Here is the question. At which biaxial strain in the (001) plane does the mean nearest-neighbour distance of AlGa2In2Sb5 (Imm2) reach 2.7584 Å, within 0.0030 Å? We answer it with PBE calculations in VASP. There are runs at -3, -1.5, 0, +1.5 and +3 %. Those are the only settings we can use.

We start at 0 %. The result is 2.7288 Å. Right now we are too low. From physics, stretching a crystal usually moves its atoms apart. So the next run should use +1.5 %. That run gives 2.7427 Å.

From a straight line through the last two runs, the target sits at roughly +3.2 %. Running at +3 %, the closest option, gives 2.7570 Å. That is close enough to the target. The search took three runs.